At which strain along [110] under uniaxial stress does the volume per atom of FeN (zinc blende) reach 9.509 Å³, within 0.004 Å³? PBE calculations in VASP answer this. The answer is limited to the computed settings, which are -1.6, -0.8, 0, +0.8 and +1.6 %.

A first calculation at 0 % yields 9.477 Å³. The current result is too low, and stretching a crystal usually gives it more volume. The search therefore moves to +1.6 %. This gives 9.519 Å³.

With the target between the values at 0 % and +1.6 %, +0.8 % is tried next and gives 9.498 Å³. Settings +0.8 % and +1.6 % are adjacent and their results enclose the target of 9.509 Å³. Neither lies within the tolerance, so the search ends without a match. The nearest result is 9.519 Å³, from +1.6 %. Interpolating linearly gives about +1.22 %.

Below is a list of all runs, in the order in which they were made.

```
strain (%)  volume per atom (Å³)
0                          9.477
1.6                        9.519
0.8                        9.498
```